Which of 13 crystals of space group C2/m has a longitudinal speed of sound of 6.040 km/s, within 0.100 km/s? We calculate the longitudinal speed of sound for one candidate at a time with PET-OMAD-S in UPET 0.3.1. For each candidate the volume per atom is already known from previous calculations, as shown below.

| candidate | volume per atom (Å³) |
|---|---|
| YSc2N3 | 12.2 |
| ZrHf5N6 | 11.4 |
| Sc3AlGa2N6 | 10.1 |
| WMo6 | 15.4 |
| LaSc6GaN8 | 11.9 |
| Y6ScGaN8 | 13.3 |
| Ca2Nb2O7 | 15.8 |
| Hf4CN3 | 11.6 |
| Hf6C5 | 13.4 |
| YIn2Cu3O6 | 14.1 |
| Zr6C5 | 14.0 |
| Zr4ZnPt | 19.5 |
| Ti6C5 | 10.9 |

Within crystals of space group C2/m, earlier results show that the longitudinal speed of sound is mostly lower when the volume per atom is larger. Candidates are chosen with this in mind.

First we calculate YSc2N3: the longitudinal speed of sound is 8.667 km/s. We need a lower value and therefore a larger volume per atom. The next candidate, Ca2Nb2O7 (15.8 Å³), yields 6.031 km/s. This crystal is the one that was looked for, and the search ends.